The target is a mean nearest-neighbour distance of 2.6002 Å for PtTeSe (P3m1), to within 0.0008 Å. Runs with PBE+D3(BJ) in VASP at different values of the pressure are used to locate it. Only the settings 0, 1, 2 and 3 GPa were available for the runs.

At 3 GPa, the starting point, the result is 2.5952 Å. Because pressure usually brings the atoms closer together, a result that is too low tells us which side of the range to try next. We therefore choose 1 GPa and obtain 2.6052 Å.

Drawing a straight line through the two most recent points gives roughly 2.0 GPa for the target. The closest setting we can use is 2 GPa, and it yields 2.6001 Å. The search is therefore complete after three runs.